Aim: find the share of W replaced by Se at which the density of WO3 (R-3c) reaches 5.5 g/cm³, within 0.1 g/cm³. Calculations with r2SCAN in VASP answer this. Calculations can be done at 0, 25, 50, 75 and 100 % and at no other setting.

The search starts at 25 %. The result is 7.2 g/cm³. Above the target. One point gives no direction. Second run at 0 %: 7.3 g/cm³. Wrong direction. Next run on the other side, at 50 %: 6.9 g/cm³. The last step went the right way, but not far enough. The next run is at 75 %. It gives 6.3 g/cm³. The step helped, but more is needed. At 100 %, the run gives 5.5 g/cm³. This matches 5.5 g/cm³ within the tolerance. The search stops after five runs.